**Tuning the mean nearest-neighbour distance of Al2O3 (R3m) by biaxial strain in the (0001) plane**

At which biaxial strain in the (0001) plane does the mean nearest-neighbour distance of Al2O3 (R3m) come to 1.8515 Å, within 0.0007 Å? I used LDA calculations in GPAW to find out. Only the settings -0.75, 0, +0.75 and +1.5 % are open to calculation here.

At 0 %, the first run gives 1.8567 Å. The current value is too high. From physics, stretching a crystal usually moves its atoms apart. The next setting is therefore −0.75 %, and there the value is 1.8519 Å. That result lies close enough to the target of 1.8515 Å, and the search stops after two runs.